Calculations with r2SCAN in VASP 6.6.1 are used to determine the biaxial strain in the (100) plane at which Cu2SiSe3 (Cc) has an onset of strong absorption of 1.086 eV, within 0.020 eV. Because the runs were restricted to 0, +1.5, +3 and +4.5 %, intermediate settings are not considered here.

At 0 %, the initial calculation yields 1.532 eV.

Because the opening run at the extreme end of the range already produced a value above the target, the search could move in one direction only. At +1.5 % the result was 1.369 eV.

From a straight line through the latest two points, the target is expected at about +4.1 %. The next run therefore uses +4.5 %, the closest available setting, and yields 1.092 eV.

This lies within the tolerance, and the search ends.

In order of execution, the runs are summarized in the table below.

| strain (%) | onset of absorption above 10 per μm (eV) |
|---|---|
| 0 | 1.532 |
| 1.5 | 1.369 |
| 4.5 | 1.092 |